For GaIn4Sb4As (R-3m), I searched for the pressure that gives a volume per atom of 26.17 Å³ within 0.09 Å³, using PET-OMat-S in UPET 0.3.1. There are no runs outside 0, 0.5, 1 and 2 GPa, so intermediate settings cannot be checked.

The initial calculation at 1 GPa gives 26.36 Å³. The value so far is too high. Since pressure lowers the volume per atom, the next setting to try is 2 GPa, which gives 25.91 Å³. Between 1 GPa and 2 GPa there is no other available setting, and the target, 26.17 Å³, lies between their results without either one being within the tolerance. 1 GPa comes closest with 26.36 Å³. Interpolating linearly gives roughly 1.42 GPa for the target.